Among 9 crystals that contain magnesium, we look for one that reaches a band gap of 0.92 eV, within 0.10 eV, calculating each candidate with HSE06 in VASP. r2SCAN provides the relaxed crystal structures that these calculations start from. The following table shows the mean atomic mass, known in advance for every candidate.

| candidate | structure | mean atomic mass (u) |
|---|---|---|
| MgIn4HgS8 | F-43m | 67.2 |
| MgZn4Te5 | I-4m2 | 92.4 |
| MgSiP2 | P3m1 | 28.6 |
| MgHg4S5 | I-4m2 | 98.7 |
| MgH2 | rutile | 8.8 |
| Mg3Hg2O5 | R-3m | 55.4 |
| MgBeSe2 | P-4m2 | 47.8 |
| MgAu2GeSe4 | I-42m | 100.8 |
| BaMg2Sb2 | I4/mmm | 85.9 |

The choice follows a trend from earlier results for crystals that contain magnesium: those with a higher mean atomic mass mostly have a smaller band gap.

For MgBeSe2, the first candidate, the calculated band gap is 3.72 eV.

This is too high, so the next candidate has a higher mean atomic mass: MgAu2GeSe4, with 100.8 u. It gives 0.16 eV.

Joining the last two results by a straight line, we expect the target at a mean atomic mass of about 89.5 u. MgZn4Te5, at 92.4 u, lies nearest and gives 2.34 eV.

A linear estimate from the last two results points to a mean atomic mass near 97.9 u. The closest remaining candidate is MgHg4S5 (98.7 u), which yields 0.98 eV.

This crystal is therefore the one the search looks for.